Target for this search: a maximum zone-centre phonon frequency without LO shift of 127.62 cm⁻¹, within 4.00 cm⁻¹, among 10 crystals of the Cu3Au type. The candidates are calculated one by one with PBEsol in Quantum ESPRESSO. The candidates and their volume per atom, as obtained in earlier calculations, are as follows.

```json
[
  {"candidate": "FePt3", "volume per atom (Å³)": 14.3},
  {"candidate": "InAg3", "volume per atom (Å³)": 17.7},
  {"candidate": "AuPt3", "volume per atom (Å³)": 15.4},
  {"candidate": "Ta3Ni", "volume per atom (Å³)": 16.0},
  {"candidate": "CuAg3", "volume per atom (Å³)": 15.4},
  {"candidate": "TiZn3", "volume per atom (Å³)": 14.3},
  {"candidate": "HfZn3", "volume per atom (Å³)": 15.6},
  {"candidate": "TiCo3", "volume per atom (Å³)": 11.2},
  {"candidate": "Ag3Bi", "volume per atom (Å³)": 19.6},
  {"candidate": "MnZn3", "volume per atom (Å³)": 12.9}
]
```

Among crystals of the Cu3Au type, a larger volume per atom has in earlier results mostly gone with a lower maximum zone-centre phonon frequency without LO shift, and the selection is made accordingly. The search began with FePt3. Its maximum zone-centre phonon frequency without LO shift came out as 195.42 cm⁻¹. The result exceeds the target. The next candidate is therefore InAg3, whose volume per atom is larger at 17.7 Å³. Its result was 158.05 cm⁻¹. Too high. Following the rule of thumb, Ag3Bi was chosen next for its larger volume per atom of 19.6 Å³, and it gave 129.25 cm⁻¹. The result matches the target of 127.62 cm⁻¹, so this is the crystal that was looked for. The search took three runs.